The question was at which pressure the lattice parameter a of NiCu7Ag2Pt2 (Pmmm) comes to 3.59 Å, within 0.01 Å. I answered it by calculations with PBEsol in VASP. The calculations can only be carried out at 0, 4, 8, 12 and 16 GPa, so the answer is limited to these settings.

The first run, at 12 GPa, gave 3.54 Å. It is known that pressure usually shortens the lattice parameters. As the value was too low, the next run used 8 GPa, and the result was 3.56 Å. The direction was right, though the step was too small. A run further on, at 0 GPa, gave 3.61 Å. A linear estimate from the last two runs places the target at about 3.2 GPa. I ran the nearest available setting, 4 GPa, and obtained 3.59 Å. With this result the target is met within the tolerance, after four runs.